To find out at which pressure the density of BeAl (WC type) equals 2.442 g/cm³ to within 0.009 g/cm³, a series of r2SCAN calculations was run in VASP. Only the settings 0, 2, 4, 6 and 8 GPa were available for the runs.

Starting at 6 GPa, the calculation returns 2.501 g/cm³. Physics gives a clear hint here: pressure raises the density. With the value too high, the next setting to try was 4 GPa, and it produced 2.459 g/cm³. The previous step went the right way without getting far enough, and so the next run at 2 GPa, further on, gives 2.416 g/cm³. Neither 2 GPa nor 4 GPa meets the tolerance, although the target of 2.442 g/cm³ lies between their results and the two settings are neighbours. The closest result is 2.459 g/cm³, from 4 GPa. Drawing a straight line between both results gives about 3.2 GPa for the target.

Every run described in this section appears in the table below, ordered from first to last.

```json
[
  {"pressure (GPa)": 6, "density (g/cm³)": 2.501},
  {"pressure (GPa)": 4, "density (g/cm³)": 2.459},
  {"pressure (GPa)": 2, "density (g/cm³)": 2.416}
]
```